The aim is to find, among 12 crystals that contain selenium, one with a volume per atom of 23.2 Å³ to within 0.1 Å³. Each candidate is calculated in turn with HSE12s in the unnamed code.

The known mean atomic mass of all candidates is listed in the following table.

```
candidate   structure  mean atomic mass (u)
Cu2GeSe3         Imm2                    73
RuSe2          rutile                    86
HfGeSe4        I4_1/a                    95
In2SeS         P4/mmm                    85
Mg2SiGeSe6         R3                    62
Mg2TiGeSe6         R3                    64
HgSe        rock salt                   140
Mg2GeSnSe6         R3                    71
In2SeS         P4/nmm                    85
Mg2HfGeSe6         R3                    77
InSe        rock salt                    97
Cu3AsSe3S         R3m                    67
```

The choice is guided by earlier results for crystals that contain selenium: where the mean atomic mass is higher, the volume per atom is mostly larger as well.

The first candidate is Mg2TiGeSe6, and its volume per atom comes out as 22.3 Å³. Since the value is below the target, we turn to Mg2HfGeSe6, with a higher mean atomic mass of 77 u. It returns 23.3 Å³. This is within the tolerance, so this crystal is the one sought.